At which biaxial strain in the (001) plane does the minimum optical phonon frequency of LiInO2 (P4/nmm) come to 62.09 cm⁻¹, to within 0.60 cm⁻¹? Calculations with PBE+D3(BJ) in VASP 6.6.1 are used to answer this. Calculations are available only at the following settings: -1.5, -0.75, 0, +0.75 and +1.5 %.

The search begins at 0 %, where the result is 59.65 cm⁻¹. As the result falls short of the target and the direction of change is not yet known, a further run follows at -0.75 %, giving 60.36 cm⁻¹. Since the value approached the target without reaching it, the next setting, -1.5 %, lies further in the same direction. The result is 61.87 cm⁻¹. The deviation from the target is within the tolerance, and the search stops here.